Which shear strain between [001] and [110] brings the band gap of Al4Sb3P (P-4m2) to 1.387 eV? We accept results within 0.007 eV. Each run is done with GPAW 26.7.0 at the HSE06@PBE level. All calculations start from structures relaxed with PBEsol. Only the settings 0, +1.5, +3 and +4.5 % are available for runs.

The search begins at 0 %, with a result of 1.403 eV. The opening run used one end of the settings. Its value is above what we want. Only the settings on one side can help now. With +3 %, the result is 1.334 eV.

The target lies between the results at 0 % and +3 %. So the next run is at +1.5 %, between them. It gives 1.382 eV. This value is close enough to the target of 1.387 eV. The search took three runs. Interpolated between the runs, the setting for exactly 1.387 eV is about +1.14 %.